# Strain along the line at right angles to a shortest lattice vector under uniaxial stress as a control on the film height of GeBi2Te3S (single layer)

For GeBi2Te3S (single layer), the question is which strain along the line at right angles to a shortest lattice vector under uniaxial stress yields a film height of 10.32 Å within 0.01 Å. Calculations with LDA, carried out in GPAW, provide the answer. Calculations are available only at the following settings: 0, +1.5, +3 and +4.5 %.

The search opens with a run at 0 %, which gives 10.51 Å. Starting from an end setting, the search obtained a value above the target, so only settings on the opposite side remain under consideration. Of these, +3 % is taken next and gives 10.38 Å.

The last two runs, joined by a straight line, point to roughly +4.4 %. At +4.5 %, the closest setting available, the value is 10.32 Å. That result is close enough to the target, so no further runs are needed. In total the search took three runs.